# Locating a crystal with a set density among crystals that contain gold

Among 16 crystals that contain gold, a density of 10.367 g/cm³, within 0.300 g/cm³, is sought. Each candidate is calculated in turn with PBE in SIESTA 5.4.2.

The mean atomic mass of each candidate is already known:

```
candidate,structure,mean atomic mass (u)
InCu2AgAu2,I4mm,124.0
Zn4AuPd2Pt,Pmmm,108.3
NiCu2AuSn4,P3m1,107.2
In3CuAu2PdSn,Pmm2,128.4
LiAuSi2B2,P-3m1,46.9
TlAuO2,P6_3/mmc,108.3
ScAuF4,R-3m,53.0
K3AuO,Pm-3m,66.1
YAlAu,half-Heusler,104.3
InCuAuSn,P3m1,123.5
InNiAuSn,P3m1,122.3
ScAuTeS,R3m,100.4
Au3As,Cu3Au type,166.5
AuSn2BiO6,Pmm2,73.9
InCu2Au2Sb,I4mm,126.3
BeAu,R-3m,103.0
```

For crystals that contain gold, earlier results link a higher mean atomic mass to a higher density in most cases. The choice follows this rule.

The first candidate is NiCu2AuSn4, with a density of 9.010 g/cm³.

The value falls short of the target, so the next candidate has a higher mean atomic mass. InCuAuSn, at 123.5 u, gives 9.692 g/cm³.

Following a linear estimate, the target should lie at a mean atomic mass of about 139.6 u. No remaining crystal is closer to this than In3CuAu2PdSn, at 128.4 u. Its result is 10.400 g/cm³.

That is close enough to the target, and this crystal is the one looked for.